The question is which of 13 crystals of space group C2/m has a density of 8.9 g/cm³, within 0.2 g/cm³. I calculated the density for one candidate at a time, with r2SCAN in VASP 6.6.1.

Below is the mean atomic mass of each candidate, known before the search.

```
candidate,mean atomic mass (u)
Ge6Te3Se2S,84.05
Na2CO3,17.66
Ta3AlC4,77.23
LaYSi2O7,36.00
YSc2AlInN5,39.07
ZrTiSe4,75.83
SnPb3Se4,132.02
Sr2TaInO6,56.70
Sr2AgAuO4,68.01
In3WMo2O12,50.68
Sc4Te3Se,80.20
Y3In4N7,58.86
Ta2Nb3As5,101.52
```

I went by a trend seen in earlier results for crystals of space group C2/m. Those with a higher mean atomic mass mostly have a higher density.

I started with Y3In4N7, which gives 7.2 g/cm³. The value is too low. Next came Sc4Te3Se, with a higher mean atomic mass of 80.20 u. That gives 5.5 g/cm³. The rule of thumb doesn't hold for Sc4Te3Se. Its result moved away from the target, so mean atomic mass is not the whole story. Since the result is below the target, I moved to a higher mean atomic mass and took Ta2Nb3As5 (101.52 u), which gave 8.9 g/cm³. That settles it, after three runs in total.